**Adjustment of strain along [100] under uniaxial stress to reach a specified band gap for ZrSi2O6 (C2)**

This search addresses the strain along [100] under uniaxial stress at which ZrSi2O6 (C2) attains a band gap of 8.979 eV (tolerance 0.009 eV), using GPAW at the GLLB-SC level. The geometries used here were obtained from an earlier relaxation with PBE. Only the settings -2, -1, 0, +1 and +2 % were accessible to the calculations.

An initial run at 0 % yields 8.904 eV. A value below the target is obtained, so a second point is required to establish the trend. At +1 %, 8.857 eV results.

Linear estimation based on the last two runs gives a setting of about -1.6 %. The run at -2 %, the closest available, results in 8.976 eV. This result is within the tolerance, so the search was concluded.

The following table gives all runs described above, in the sequence in which they were carried out.

```
strain (%),band gap (eV)
0,8.904
1,8.857
-2,8.976
```